This search looks for the share of Si replaced by Ge that gives Si2N2O (Cmc2_1) a lattice parameter c of 4.900 Å, to within 0.010 Å. Each run is a SevenNet-l3i5 calculation in SevenNet 0.13.0. The possible settings are 0, 25, 50, 75 and 100 %. Values between them were not calculated.

A first calculation at 75 % yields 5.100 Å. This exceeds the target. A second run is needed to find the direction. At 100 %, the value is 5.174 Å.

The last two runs define a straight line. It meets the target at about 7 %. The next run is at 0 %, the nearest setting. The result is 4.898 Å. The result lies within the tolerance. No further runs were needed.